In this example, the question is which of 9 crystals of space group Pm has a Young's modulus of 29.0 GPa, within 3.0 GPa. We calculate the Young's modulus for one candidate at a time, using rev-vdW-DF2 in VASP 6.6.1.

Earlier calculations give the formation energy of each candidate, listed in the table below.

```
candidate  formation energy (eV/atom)
Cu2C2SN2O                     −0.0672
Mg2CdSnO4                     −1.9407
Ge4TeSe3                      −0.1911
HfPtSe2S2                     −0.9169
ZrSnSe2S2                     −0.9175
ZrPtSe2S2                     −0.9104
Ag2C2SN2O                     −0.0037
Au2C2SN2O                      0.0959
WMoTeS3                       −0.7636
```

What do earlier results for crystals of space group Pm tell us? Mostly, a higher formation energy goes together with a lower Young's modulus, and we will let this guide the choice.

1. Starting with WMoTeS3, the calculation yields 83.6 GPa.
2. The value lies above the target. A crystal with a higher formation energy is therefore next: Au2C2SN2O, whose formation energy is 0.0959 eV/atom. It gives 12.8 GPa.
3. Next, we draw a straight line through the last two results. It meets the target near a formation energy of −0.1008 eV/atom, so we take Cu2C2SN2O, the closest remaining candidate at −0.0672 eV/atom, and get 13.6 GPa.
4. Because the result is too low, we choose Ge4TeSe3, whose formation energy of −0.1911 eV/atom is lower. Its result is 39.3 GPa.

So far the search has not found a match. From the results and the rule that guided the search, the crystal we want should have a formation energy between −0.1911 eV/atom and −0.0672 eV/atom, yet none of the remaining candidates falls in that range. The closest result came from Ge4TeSe3, with 39.3 GPa.